# Finding the strain along [010] under uniaxial stress that gives Ag3Sn (Pmmn) a wanted density

Here we search for the strain along [010] under uniaxial stress that gives Ag3Sn (Pmmn) a density of 9.65 g/cm³, within 0.01 g/cm³, using HISS in the unnamed code. Keep in mind that runs can be done at -1.5, -0.75, 0, +0.75 and +1.5 % and nowhere in between.

Start with 0 %: the result is 9.68 g/cm³.

Because stretching a crystal usually lowers its density, a value that is too high points to +0.75 %. That run gives 9.65 g/cm³.

The result is within the tolerance, so no more runs are needed. The search took two runs.